### Finding the shear strain between [0001] and [11-20] that gives ScAlGaN3 (P3m1) a wanted mean nearest-neighbour distance

Here we search for the shear strain between [0001] and [11-20] that gives ScAlGaN3 (P3m1) a mean nearest-neighbour distance of 2.0767 Å, within 0.0020 Å, using r2SCAN+rVV10 in VASP 6.6.1. The choice is limited to 0, +1.8, +3.6 and +5.4 %, the only settings at which runs can be made.

The first run, at 0 %, gives 2.1054 Å. The first result, taken at an end of the range, was too high. That leaves settings on one side only, so we go on with +3.6 %, which yields 2.0772 Å. That is close enough to the target of 2.0767 Å, and we are done after two runs.